# Searching crystals that contain phosphorus for a chosen mean nearest-neighbour distance

We are looking for a crystal with a mean nearest-neighbour distance of 3.01 Å, within 0.04 Å, among 14 crystals that contain phosphorus. The mean nearest-neighbour distance of each candidate is calculated with PET-OMAD-S in UPET, one by one. Here is the known mean atomic mass for each candidate:

| candidate | structure | mean atomic mass (u) |
|---|---|---|
| Ga5InAs5P | P3m1 | 72.4 |
| Ba3P2O8 | R-3m | 46.3 |
| YZn3As2P | P-6m2 | 66.6 |
| AgPN2 | I-42d | 41.7 |
| SnP | WC type | 74.8 |
| Mo3P2C | R32 | 60.3 |
| La4PSe3 | Pm-3m | 102.9 |
| In4PIO4 | C2/m | 68.1 |
| SbP | R3m | 76.4 |
| AlInAsP | R3m | 61.9 |
| AlGa5In2P8 | P3m1 | 53.3 |
| Al3Ga3PN5 | Cm | 32.6 |
| AlIn5P6 | P-4m2 | 65.6 |
| Al7InSb2As2P4 | Cm | 51.3 |

Previous results give us a rule of thumb for crystals that contain phosphorus. When their mean atomic mass is higher, their mean nearest-neighbour distance is mostly larger too, and this guides the choice. Our first calculation, for Al3Ga3PN5, gives 1.94 Å. That falls short of the target, which points to a higher mean atomic mass. The choice is SbP, with a mean atomic mass of 76.4 u, and it comes out at 2.65 Å. Drawing a straight line through the last two points suggests a mean atomic mass of roughly 98.6 u. The nearest remaining candidate is La4PSe3 (102.9 u), which gives 3.01 Å. With this result, the search is over: this is the crystal we wanted, found after three runs.